# A worked example: the in-plane stress of WMoC2 (P6_3/mmc) as a function of the biaxial strain in the (0001) plane

Using PET-OMat-S in UPET, we will search for the biaxial strain in the (0001) plane at which the in-plane stress of WMoC2 (P6_3/mmc) comes to -11.20 GPa, allowing a deviation of 1.00 GPa. In this tutorial, the only settings we can run are -1.5, -0.75, +0.75 and +1.5 %.

As a first run, we take +1.5 %. This gives 9.94 GPa. So far the value is too high. Since more stretching needs more tensile stress, the next setting should lie on the side this points to, so we try +0.75 %. It gives 5.16 GPa. Using a straight line through the two latest results, the estimate is about -1.82 %. The closest setting we can use is -1.5 %, and it yields -11.56 GPa. Here the result matches the target of -11.20 GPa within the tolerance, and the search ends.